This section determines the share of In replaced by Ga at which InSb (rock salt) has a lattice parameter a of 6.0630 Å, within 0.0200 Å, using SevenNet-0 in SevenNet. Calculations can only be run at 0, 25, 50, 75 and 100 %.

At 50 %, the first run gives 5.9923 Å. One run leaves the direction open, and the value is too low. The second run, at 100 %, gives 5.7948 Å.

The last two runs, joined by a straight line, point to about 32 %. Taking the nearest setting, 25 %, gives 6.0692 Å. The target of 6.0630 Å is met within the tolerance, and no further runs are needed.

The table below gives every run in the order of execution.

```
share replaced (%),a (Å)
50,5.9923
100,5.7948
25,6.0692
```